Searching crystals of space group Imm2 that contain phosphorus for a target Young's modulus

Task: find which of 10 crystals of space group Imm2 that contain phosphorus has a Young's modulus of 71 GPa within 2 GPa, calculating the Young's modulus with PET-MAD-S 1.6 in UPET for one candidate at a time.

From earlier calculations, the candidates have the following volumes per atom.

| candidate | volume per atom (Å³) |
|---|---|
| GaIn2P3 | 23.77 |
| Ga6In2BiAs6P | 24.94 |
| Al3Ga2As2P3 | 21.36 |
| Ga3AsP2 | 21.05 |
| In5As4P | 27.85 |
| Al3AsP2 | 21.29 |
| Al5As2P3 | 21.45 |
| In3AsP2 | 26.59 |
| AlGa2AsP2 | 21.14 |
| Al2In3P5 | 23.49 |

The choice is guided by earlier results for crystals of space group Imm2 that contain phosphorus: a larger volume per atom mostly means a lower Young's modulus.

1. The first candidate is Al2In3P5, with a Young's modulus of 93 GPa.
2. Too high, hence In3AsP2, with volume per atom 26.59 Å³, which is larger. It gives 72 GPa.

This crystal is therefore the answer, found after two runs.